**Matching a target work function within films that contain selenium**

Our aim is a crystal with a work function of 4.70 eV, within 0.05 eV, among 15 films that contain selenium. We calculate candidates one after the other with PBEsol in VASP. The table shows the mean nearest-neighbour distance of every candidate, taken from earlier calculations.

```
candidate,crystal structure,film,mean nearest-neighbour distance (Å)
TlAuSe2(100),I-4m2,9.2 Å,2.63
Co3Te4Se2(010),–,"9 Å, Se at the surface",2.43
CrCuSe2(11-20),R3m,3.7 Å,2.35
CdSe(110),rock salt,16.0 Å,2.73
GaIn2Te2Se(11-20),P3m1,4.2 Å,2.73
PdSe2(100),Pa-3,9.3 Å,2.45
Bi4Te2Se(11-20),R-3m,8.8 Å,2.91
CoSe(10-10),NiAs type,9.2 Å,2.35
HfSe(11-20),WC type,8.7 Å,2.65
Pd2TeSe3(100),P2_1,12.6 Å,2.53
SnSe(110),rock salt,18.9 Å,2.87
Cu3Se2(100),P-42_1m,9.4 Å,2.34
NiPt2Te2Se(100),–,"8 Å, Se at the surface",2.49
TlCu2Se2(101),I4/mmm,7.3 Å,2.51
Ni3Se2S(11-20),–,"10 Å, S at the surface",2.28
```

For films that contain selenium, earlier results show that the work function mostly falls as the mean nearest-neighbour distance rises, with a larger mean nearest-neighbour distance giving a smaller work function. This steers the search. For PdSe2(100), the first candidate, we get 4.82 eV. The result is too high, so we move to a crystal with a larger mean nearest-neighbour distance: NiPt2Te2Se(100), with 2.49 Å. It gives 4.94 eV. NiPt2Te2Se(100) does not follow the rule of thumb: its result moves away from the target. Other factors besides mean nearest-neighbour distance play a part, and we keep searching. To bring the value down, we take Pd2TeSe3(100), a crystal with a larger mean nearest-neighbour distance of 2.53 Å. The result is 4.72 eV. The result identifies this crystal as the one sought, which completes the search.